Searching crystals that contain silicon for a given mean nearest-neighbour distance

Among 12 crystals that contain silicon, one is wanted with a mean nearest-neighbour distance of 2.3907 Å, give or take 0.0500 Å. The mean nearest-neighbour distance comes from PW91 calculations in ABINIT 10.8.3, run for one candidate at a time. Each candidate's mean atomic mass is already available, as listed here.

| candidate | structure | mean atomic mass (u) |
|---|---|---|
| WSiC2 | R3m | 59.0 |
| Si4GeC3 | P6_3mc | 27.6 |
| SiGe | zinc blende | 50.4 |
| SiO2 | P4_12_12 | 20.0 |
| TiMoSi2 | P-6m2 | 50.0 |
| BaSi | Cmcm | 82.7 |
| SrSi | Cmcm | 57.9 |
| SiO2 | P3_221 | 20.0 |
| SiO2 | fluorite | 20.0 |
| Si3Sn5 | P-43m | 84.7 |
| WSi2 | P6_222 | 80.0 |
| SiO2 | rutile | 20.0 |

The choice here is guided by earlier results for crystals that contain silicon, where a higher mean atomic mass has mostly come with a larger mean nearest-neighbour distance.

The search starts with Si4GeC3, which gives 1.9812 Å. That is too low, so the next candidate has a higher mean atomic mass: SiGe, with 50.4 u. It gives 2.4234 Å. This crystal is within the tolerance, and the search is complete.